Among 11 crystals of space group P2 that contain oxygen, we seek one with a longitudinal speed of sound of 6.31 km/s to within 0.08 km/s, calculating the longitudinal speed of sound with SevenNet-l3i5 in SevenNet for one candidate at a time.

The table below lists the previously known mean atomic mass of each candidate.

```
candidate   mean atomic mass (u)
ZrHfTiNbO8                 44.87
Sc2TaNbO8                  40.98
ZnCdW2O8                   56.12
LuTa2InO8                  64.97
LaLuTa2O8                  66.98
ScTa2AlO8                  46.82
ZrHfSiGeO8                 41.54
LuScTa2O8                  59.15
Hf2GeSnO8                  56.36
LaScTa2O8                  56.15
TiSiO4                     23.32
```

Earlier results for crystals of space group P2 that contain oxygen indicate that those with a higher mean atomic mass mostly have a lower longitudinal speed of sound, and this trend guides the choice of candidates. Sc2TaNbO8 is calculated first and gives 6.71 km/s. As this exceeds the target, a crystal with a higher mean atomic mass is chosen next: ScTa2AlO8, with 46.82 u, which gives 6.50 km/s. Joining the two most recent results with a straight line indicates a mean atomic mass of roughly 52.10 u. ZnCdW2O8, at 56.12 u, is the closest remaining choice and returns 4.61 km/s. On the basis of the results obtained and the rule guiding the search, the sought crystal is expected to have a mean atomic mass between 46.82 u and 56.12 u. None of the remaining untested candidates falls within this interval, and the search therefore ends without a match after three runs. The closest result was obtained for ScTa2AlO8, at 6.50 km/s.